Which of 11 crystals of space group Pm that contain phosphorus has a Young's modulus of 93.4 GPa, within 3.0 GPa? To answer this, the Young's modulus is computed for each candidate in turn, with PBEsol in the unnamed plane-wave code. Earlier calculations give the following values of mean nearest-neighbour distance for the candidates.

| candidate | mean nearest-neighbour distance (Å) |
|---|---|
| In6Sb3As2P | 2.6564 |
| AlGa2BP4 | 2.1687 |
| Al3Ga2InP6 | 2.3704 |
| In2AsP | 2.5737 |
| Li6AsPO8 | 1.7437 |
| Al2GaInP4 | 2.3792 |
| GaInAsP | 2.4625 |
| Al6Sb3As2P | 2.4853 |
| Ga6Sb3As2P | 2.4721 |
| Al2GaIn2B3P8 | 2.1649 |
| AlGaIn2P4 | 2.4050 |

The choice was guided by a trend found in earlier results for crystals of space group Pm that contain phosphorus: where the mean nearest-neighbour distance is larger, the Young's modulus is mostly lower.

The search begins with In2AsP, which gives 74.3 GPa. This result is too low, so a crystal with a smaller mean nearest-neighbour distance is taken next: AlGaIn2P4, with 2.4050 Å. It gives 99.1 GPa. The straight line through the two latest results indicates a mean nearest-neighbour distance of about 2.4438 Å. Among those left, GaInAsP, at 2.4625 Å, is nearest. It yields 92.2 GPa. As the result lies within the tolerance, the search ended with this crystal.